Which biaxial strain in the (10-10) plane brings the in-plane stress of GaAs (wurtzite) to 1.3 GPa, give or take 0.3 GPa? The calculations below, done with Tersoff in LAMMPS 22 Jul 2025, settle it. The available runs are at -2, -1, +1 and +2 %, and computing at any other setting was not possible.

First try: -2 %, which gives -2.9 GPa. So far the result is too low, and more stretching needs more tensile stress. That points to -1 %, and running it gave -1.4 GPa.

Based on a straight line through the previous two runs, about +0.8 % should do it. Running at +1 %, the nearest option, gives 1.4 GPa. That is within tolerance of the target, so the search stops here.